At which biaxial strain in the (11-20) plane does the band gap of Y2Sc2InN5 (R3m) reach 0.60 eV, to within 0.01 eV? Calculations with PBE in Quantum ESPRESSO answer the question. The available runs cover -4.5, -3, -1.5 and 0 % and nothing in between.

The first run, at −4.5 %, gives 0.52 eV.

The search began at one boundary of the settings, where the value proved too low. Moving to the only side left, it tries −1.5 % and finds 0.60 eV.

With the target reached within the tolerance, no further runs are needed. In total the search took two runs.